**Searching among crystals with the cubic perovskite structure that contain oxygen for a target reflectance at 589 nm**

The task is to find, among 11 crystals with the cubic perovskite structure that contain oxygen, a crystal with a reflectance at 589 nm of 10.4 %, within 0.4 %. Candidates are calculated one after another with HSE06 in VASP 6.6.1.

The following table gives the band gap of the candidates, as obtained in earlier calculations.

```
candidate,band gap (eV)
LaInO3,3.25
GeSnO3,3.03
ZrGeO3,2.53
TiGeO3,3.17
YAlO3,4.41
CaTiO3,3.40
HfGeO3,2.64
GeSiO3,3.51
LaAlO3,4.90
LaYO3,3.47
KTaO3,3.51
```

The choice is guided by earlier results for crystals with the cubic perovskite structure that contain oxygen, which show that those with a larger band gap mostly have a lower reflectance at 589 nm. For HfGeO3, taken first, the result is 19.4 %. The result exceeds the target. The next candidate therefore has a larger band gap: YAlO3 (4.41 eV), which gives 10.6 %. This crystal is therefore the one that was sought, and the search ends here.